Calculations with r2SCAN in VASP are used to identify the biaxial strain in the (001) plane that brings the volume per atom of GaHO2 (Pmn2_1) to 7.89 Å³, within 0.02 Å³. Only the settings -1, 0, +1 and +2 % are accessible to calculation.

The starting point is +2 %, which gives 8.11 Å³. It is known that stretching a crystal usually gives it more volume. As the value at this stage is too high, the search proceeds to 0 %, which gives 7.89 Å³. This value lies within the tolerance, and the search concludes.